## In4AsP3 (Amm2): the lattice parameter c as a function of the share of In replaced by Al

At which share of In replaced by Al does the lattice parameter c of In4AsP3 (Amm2) reach 11.0599 Å, within 0.0400 Å? Calculations with PBEsol in VASP are used to find out. The accessible settings are limited to 0, 25, 50, 75 and 100 %.

Starting at 75 %, the calculation returns 11.2257 Å. The result lies above the target. To learn which way to move, a second run is made at 50 %. It gives 11.4310 Å. By a linear estimate from the two most recent runs, the target lies at about 95 %. At 100 %, the nearest available setting, the result is 11.0376 Å. The search ends here, after three runs. The result is within the tolerance.